## Tuning Ti2InC (P6_3/mmc) to a target lattice parameter c by way of the pressure

Goal: find the pressure at which the lattice parameter c of Ti2InC (P6_3/mmc) reaches 13.868 Å, within 0.020 Å. Calculations with PW91 in VASP answer this. Runs are possible only at 0, 3, 6, 9 and 12 GPa.

A first calculation at 0 GPa yields 14.196 Å. Pressure usually shortens the lattice parameters. With the current value too high, that points to 6 GPa, which gives 13.967 Å. By a straight line through the last two points, the target lies at about 8.6 GPa. The run at 9 GPa, the closest setting available, gives 13.871 Å. Target reached within the tolerance after three runs, so no further runs are needed.